Tuning the volume per atom of HgPbS2 (R3m) by pressure

At which pressure does the volume per atom of HgPbS2 (R3m) come to 23.11 Å³? The tolerance is 0.10 Å³. Runs are done with PET-MAD-S 1.6+D3(BJ) in UPET. Calculations can be done for 0, 1.5, 3, 4.5 and 6 GPa and for no other settings.

The search starts at 0 GPa, which gives 23.70 Å³. Current value: too high. Since pressure lowers the volume per atom, the search moves toward 3 GPa. The run at 3 GPa gives 22.56 Å³. The last two points on a straight line give about 1.6 GPa for the target. The run goes to 1.5 GPa, the nearest option, and gives 23.06 Å³. The value is within the tolerance. The target was 23.11 Å³. Runs made: three runs.